Selection of a crystal with a prescribed mean nearest-neighbour distance from crystals of space group C2 that contain antimony

The aim is to identify, among 10 crystals of space group C2 that contain antimony, a crystal whose mean nearest-neighbour distance is 2.92 Å to within 0.03 Å. Candidates are calculated one after another with PBE using CP2K 2026.2.

The candidates and their known mean atomic mass are as follows.

| candidate | mean atomic mass (u) |
|---|---|
| Au2SbAsO8 | 59.88 |
| In4SbAsP2 | 89.74 |
| Al3Ga2InSb6 | 88.81 |
| BiSbS3 | 85.38 |
| Al2B3Sb5 | 69.52 |
| Li4TaSbO6 | 35.54 |
| InAu4Sb | 170.74 |
| Li4YSbO6 | 27.87 |
| Al3GaIn2Sb6 | 92.57 |
| Li4NbSbO6 | 28.20 |

Among crystals of space group C2 that contain antimony, a higher mean atomic mass has mostly gone with a larger mean nearest-neighbour distance in earlier results, and the search uses this as a guide.

The first calculation, for In4SbAsP2, yields 2.65 Å. Since the result is below target, Al3GaIn2Sb6 is chosen for its higher mean atomic mass of 92.57 u. It gives 2.73 Å. This result is too low. A crystal with a higher mean atomic mass is therefore next. This is InAu4Sb, with a mean atomic mass of 170.74 u. It gives 2.90 Å. This crystal is the one that was sought, and the search ends here.